Here the search runs over 11 crystals that contain aluminium. The aim is a band gap of 6.020 eV, within 0.200 eV, and each candidate is calculated separately with r2SCAN+rVV10 in VASP. Before these calculations were made, the structures were relaxed with PBE, a different method. The following table lists the known mean atomic mass of every candidate.

<table>
<tr><th>candidate</th><th>structure</th><th>mean atomic mass (u)</th></tr>
<tr><td>AlGaIn2As2N2</td><td>P2</td><td>63.0</td></tr>
<tr><td>Ba3Hf3Al2O2</td><td>P-4m2</td><td>103.3</td></tr>
<tr><td>Sc2AlGaO6</td><td>Cm</td><td>28.3</td></tr>
<tr><td>AlGaInN3</td><td>Pmm2</td><td>42.3</td></tr>
<tr><td>Zn3AlPt3Sn</td><td>Amm2</td><td>115.9</td></tr>
<tr><td>NaAlSi2O6</td><td>C2/c</td><td>20.2</td></tr>
<tr><td>Na2AlGaSi4O12</td><td>C2</td><td>22.4</td></tr>
<tr><td>VAl3</td><td>I4/mmm</td><td>33.0</td></tr>
<tr><td>Al3GaAs2P2</td><td>Fmm2</td><td>45.3</td></tr>
<tr><td>Al3InP4</td><td>Amm2</td><td>40.0</td></tr>
<tr><td>La2MnAl8</td><td>P4/mmm</td><td>49.9</td></tr>
</table>

The choice is guided by what earlier results show for crystals that contain aluminium: a higher mean atomic mass usually comes with a smaller band gap. We begin with VAl3 and obtain 0.000 eV. The value falls short, so we pick NaAlSi2O6, whose mean atomic mass is lower at 20.2 u. It yields 5.945 eV. This crystal is therefore the one we were looking for.